Target: an effective electron mass of 0.38 mₑ within 0.01 mₑ, among 10 crystals that contain boron. Each candidate was calculated individually with MS2 using GPAW. The table below lists the band gap of each candidate as known from earlier calculations.

| candidate | structure | band gap (eV) |
|---|---|---|
| BAsO4 | I-4 | 4.99 |
| BAs | zinc blende | 1.54 |
| LuBO3 | R-3c | 5.35 |
| AlB2AsP2 | P3m1 | 0.94 |
| B2SbP | P-4m2 | 0.89 |
| BSb | zinc blende | 0.85 |
| InBN2 | P3m1 | 0.84 |
| In3BP4 | P-43m | 0.67 |
| BP | zinc blende | 1.71 |
| InBP2 | P-4m2 | 0.58 |

For crystals that contain boron, earlier results indicate that the effective electron mass tends to be larger when the band gap is larger. This was used to select the next candidate. The search starts with BAsO4, which gives 0.66 mₑ. Since the value exceeds the target, AlB2AsP2 was taken next because of its smaller band gap of 0.94 eV. The result is 0.38 mₑ. The result matches the target of 0.38 mₑ within the tolerance, so this is the crystal sought.